## Finding the strain along [010] under uniaxial stress that gives Ta2O5 (Cmmm) a target volume per atom

The goal is the strain along [010] under uniaxial stress that brings the volume per atom of Ta2O5 (Cmmm) to 13.975 Å³, within 0.010 Å³. We calculate with PBE in the unnamed code. The data set contains runs at -2, -1, 0, +1 and +2 % only.

At 0 %, the first calculation yields 14.101 Å³. The value so far is too high. Since stretching a crystal usually gives it more volume, the search moves to −1 %, which gives 14.040 Å³. A straight line through the last two runs reaches the target at about −2.1 %. The nearest available setting is −2 %, which gives 13.977 Å³. This value falls within the tolerance of the target, so the search ends here after three runs.